Our aim was to tune the biaxial strain in the (0001) plane until the volume per atom of V2AlC (P6_3/mmc) came within 0.030 Å³ of 11.827 Å³. All runs were done in UPET with PET-OMAD-S. The calculations could be done at -2, -1, 0, +1 and +2 % only.

At 0 %, the result is 11.670 Å³.

Our current value is too low. From physics we expect that stretching a crystal usually gives it more volume. Following that, we chose +1 %, and it gave 11.833 Å³.

We stopped here, since this result is within the tolerance. In total the search took two runs.